For Ba3ZrTi2O9 (P-3m1), we want the share of Ba replaced by Sr that gives a maximum zone-centre vibration frequency of 842 cm⁻¹ within 4 cm⁻¹. Calculations with PBEsol in VASP settle this. We can run the calculations at 0, 33.3, 66.7 and 100 %, and at no other settings.

At 66.7 %, the first result is 825 cm⁻¹.

Too low so far, and with one point the direction is unknown. The run at 0 % gives 772 cm⁻¹.

A straight line through the two latest results hits the target at about 88 %. The closest setting is 100 %, with a result of 845 cm⁻¹.

This result is close enough to 842 cm⁻¹, so we stop here.

All of the runs mentioned so far are collected below in the order they were made.

| share replaced (%) | max. vibration at Γ (cm⁻¹) |
|---|---|
| 66.7 | 825 |
| 0 | 772 |
| 100 | 845 |